**Finding the share of Cs replaced by K that gives CsAgO (I4/mmm) the wanted mean nearest-neighbour distance**

Goal: find the share of Cs replaced by K at which CsAgO (I4/mmm) has a mean nearest-neighbour distance of 2.2858 Å, give or take 0.0050 Å. Method: LDA in CP2K. For this check, the available settings are 0, 25, 50, 75 and 100 %, so the answer has to come from one of those.

First run at 100 %: 2.2155 Å. The value from the first run is too low, and that run used the end setting of the range. So the only settings worth trying are on the opposite side. With 50 % the result is 2.2613 Å. Drawing a straight line through the last two results puts the target near 23 %. I ran the nearest setting, 25 %, and got 2.2875 Å. That meets the target of 2.2858 Å within the tolerance. The search is finished.